**Adjustment of the mean nearest-neighbour distance of GaP (zinc blende) by variation of thickness of a film with (110) faces**

For GaP (zinc blende), the thickness of a film with (110) faces was sought at which the mean nearest-neighbour distance equals 2.3401 Å to within 0.0020 Å, using MACE with MACE-MPA-0. Only the settings 3.9, 5.8, 7.8 and 9.7 Å can be used for the runs.

The first setting tested was 9.7 Å, giving 2.3542 Å. A value that was too high was obtained with the first run, which used an extreme setting. Settings on one side only are left to be tried. 7.8 Å was run next and yielded 2.3488 Å. Since the target was approached but not reached, the setting was taken further to 5.8 Å, where 2.3410 Å was obtained. The required value of 2.3401 Å is reproduced within the tolerance. No further settings were tried.